### Tuning the mean nearest-neighbour distance of CaZn2O3 (P3m1) by pressure

The aim was to find the pressure at which CaZn2O3 (P3m1) has a mean nearest-neighbour distance of 1.941 Å, to within 0.002 Å, using LDA calculations in GPAW. Calculations are available only at 0, 3, 6 and 12 GPa, so the answer is limited to these settings.

Starting at 0 GPa, we obtain 1.964 Å. So far the result is too high. Because pressure usually brings the atoms closer together, the search continued with 3 GPa and obtained 1.952 Å.

A straight line through the last two runs reaches the target at about 5.7 GPa. The nearest available setting is 6 GPa, which gives 1.941 Å. That is close enough to the target, 1.941 Å, and the search stops here after three runs.